The aim here is to find the biaxial strain in the (001) plane at which the band gap of In2Ge2O7 (C2/m) comes to 3.748 eV, within 0.007 eV. Each step is an HSE06 calculation run in VASP 6.6.1. The geometries used here come from an earlier relaxation with r2SCAN. Since calculations could be done at 0, +0.5, +1 and +1.5 % only, the question must be answered among these values.

We begin at 0 % and obtain 3.889 eV. The first run used a setting at the end of the available range, and its result was too high. Only settings on one side therefore remain, and the next to try is +1 %, which gives 3.799 eV. Drawing a straight line through the last two results, we expect the target near +1.57 %. We therefore run at +1.5 %, the closest available setting, and obtain 3.749 eV. We have thus reached 3.748 eV within the tolerance, and the search finishes here.